# Selection of a crystal from crystals with the antifluorite structure by its mean nearest-neighbour distance

A crystal with a mean nearest-neighbour distance of 2.973 Å, to within 0.050 Å, is to be found among 9 crystals with the antifluorite structure. Each candidate is calculated in turn with AM05 in VASP 6.6.1. The following table gives the known mean atomic mass of each candidate.

\begin{tabular}{lr}
\hline
candidate & mean atomic mass (u) \\
\hline
K2Se & 52.39 \\
Rb2Se & 83.30 \\
Li2S & 15.31 \\
Mg2Sn & 55.77 \\
Be2C & 10.01 \\
K2O & 31.40 \\
Li2O & 9.96 \\
Na2Se & 41.65 \\
Li2Se & 30.95 \\
\hline
\end{tabular}

Among crystals with the antifluorite structure, a higher mean atomic mass has mostly been found together with a larger mean nearest-neighbour distance in earlier results, and the selection was guided accordingly.

Li2O is calculated first. A mean nearest-neighbour distance of 1.998 Å is obtained. With the result too low, K2Se is taken next, as its mean atomic mass of 52.39 u is higher. It gives 3.333 Å. A straight line through the last two results puts the target at a mean atomic mass of about 40.95 u. Of the remaining candidates, Na2Se comes closest with 41.65 u, and it gives 2.952 Å. The target of 2.973 Å is matched within the tolerance by this crystal, and the search was closed after three runs.